Which of these 11 crystals that contain bismuth has a minimum direct gap of 1.1 eV, to within 0.1 eV? To find out, we calculate the minimum direct gap for one candidate at a time, using LDA in GPAW. The following table gives one value per candidate: its mean nearest-neighbour distance, as found in earlier calculations.

```
candidate     structure  mean nearest-neighbour distance (Å)
CsBiSe2            R-3m                                3.073
GaBiSeO6           P312                                1.886
BiAsO4           I4_1/a                                1.826
YNiBi      half-Heusler                                2.735
GaBiSO6            P312                                1.781
BiSbTe2S            R3m                                2.934
ZnAlBiS4            I-4                                2.327
CaMg2Bi2          P-3m1                                2.949
CsBiS2             R-3m                                2.961
GaWBiO6            P312                                1.964
LuBi2ClO4        P4/mmm                                2.344
```

When we choose among the candidates, a pattern from earlier results helps. In crystals that contain bismuth, those with a larger mean nearest-neighbour distance mostly have a smaller minimum direct gap. To begin, we calculate GaBiSeO6 and obtain a minimum direct gap of 1.6 eV. The result is above the target. Moving to a larger mean nearest-neighbour distance leads to ZnAlBiS4, whose mean nearest-neighbour distance is 2.327 Å. The calculation gives 1.8 eV. Here the rule of thumb fails: ZnAlBiS4 takes us away from the target. The mean nearest-neighbour distance is a useful guide, but not the only thing that counts. We go on to the next step. Since the value exceeds the target, the next candidate should have a larger mean nearest-neighbour distance. The calculation for YNiBi, whose mean nearest-neighbour distance is 2.735 Å, gives 1.1 eV. This matches the target of 1.1 eV, so this crystal is the one we were looking for. The search took three runs.